The maximum zone-centre phonon frequency without LO shift of 12 crystals of space group P4mm is calculated one candidate after another with PBE+D3(BJ) in VASP, until one is within 10.00 cm⁻¹ of 488.58 cm⁻¹. The following table gives the known mean atomic mass of every candidate.

| candidate | mean atomic mass (u) |
|---|---|
| ZnSn3O4 | 60.69 |
| LiAsO2 | 28.46 |
| MgSn3O4 | 55.55 |
| CuSnO2 | 53.56 |
| Li2Be2SeC | 20.48 |
| LuScI2O2 | 84.29 |
| MgGeO3 | 28.99 |
| AlBiO3 | 56.79 |
| KNbSb2O6 | 47.15 |
| LiNbSb2O6 | 43.94 |
| SrZrI2O2 | 77.44 |
| Ag2ICl | 94.52 |

Earlier results for crystals of space group P4mm show that those with a higher mean atomic mass mostly have a lower maximum zone-centre phonon frequency without LO shift. This was used to guide the choice. ZnSn3O4 is calculated first. Its maximum zone-centre phonon frequency without LO shift is 543.71 cm⁻¹. Too high a value calls for a higher mean atomic mass. The next candidate, SrZrI2O2 with 77.44 u, gives 489.64 cm⁻¹. This is the crystal being searched for, and the search ends after two runs.